**Screening crystals that contain carbon by minimum direct gap**

Using PBEsol+D3 in SIESTA, we calculate the minimum direct gap of 15 crystals that contain carbon one after the other until one of them comes within 0.2 eV of 4.9 eV. From earlier calculations, the volume per atom of each candidate is already known. The values are listed below.

| candidate | structure | volume per atom (Å³) |
|---|---|---|
| CO2 | P4_12_12 | 7.4 |
| Al2CS | P3m1 | 15.3 |
| SiC | wurtzite | 10.4 |
| MgCO3 | R-3c | 9.2 |
| Si4GeC5 | R3m | 10.7 |
| SrCO3 | R-3c | 14.1 |
| CdCO3 | R-3c | 11.2 |
| CaCO3 | R-3c | 12.0 |
| BaCO3 | R-3c | 16.4 |
| CO2 | P6_222 | 8.1 |
| CaC2 | I4/mmm | 15.4 |
| Si4SnC5 | I-4m2 | 11.4 |
| SiC | zinc blende | 10.4 |
| SiPbCS | R3m | 21.6 |
| K2CaC2O6 | R-3m | 13.3 |

In crystals that contain carbon, as earlier results show, the minimum direct gap mostly decreases as the volume per atom becomes larger. This served as our guide in the search. For SiPbCS, the first candidate, the calculated minimum direct gap is 0.5 eV. The last result falls short, so we go to CaCO3, where the volume per atom is smaller (12.0 Å³). The calculation gives 5.0 eV. This crystal therefore meets the requirement, which completes the search after two runs.